The task in this entry is to find the pressure at which the entropy at 298 K of LiF (rock salt) comes to 14.8 J/(K·mol of atoms), with a tolerance of 0.3 J/(K·mol of atoms). I use PBEsol in VASP. The available settings are limited to 0, 5, 10, 15 and 20 GPa. No other settings can be run.

At 0 GPa the result is 17.5 J/(K·mol of atoms). The first run used a setting at one end of the available range, and its result was too high. Only the settings on one side of it are left, so I run 5 GPa next. It gives 15.6 J/(K·mol of atoms).

I keep going the same way, to 10 GPa, since the last step did not go far enough. It yields 14.3 J/(K·mol of atoms). Since the settings 5 GPa and 10 GPa are adjacent and bracket 14.8 J/(K·mol of atoms) without either coming within the tolerance, no setting satisfies the target. I take 10 GPa, with 14.3 J/(K·mol of atoms), as the closest result. Linear interpolation between the two suggests about 8.1 GPa.